Question for this entry: at which uniaxial strain along z does the pressure of NaI (rock salt) come to -0.39 GPa (within 0.01 GPa)? I answer it with PBEsol runs in the unnamed plane-wave code. Runs are possible at -3, -2.5, -2, -1, -0.5, +0.5, +1, +1.5, +2, +2.5 and +3 % and at no other setting.

I started at +3 % and got -0.43 GPa. Result is too low. From physics, stretching a crystal lowers the pressure in it. Next I ran +1.5 %, and it gave -0.23 GPa. A straight line through the last two runs reaches the target at about +2.70 %. The nearest setting available is +2.5 %, which gives -0.37 GPa. The search ends here. -0.39 GPa lies between what +2.5 % and +3 % give, and there is nothing available between them. Both results are outside tolerance. Closest: +2.5 %, -0.37 GPa. Linear estimate for the target: about +2.67 %.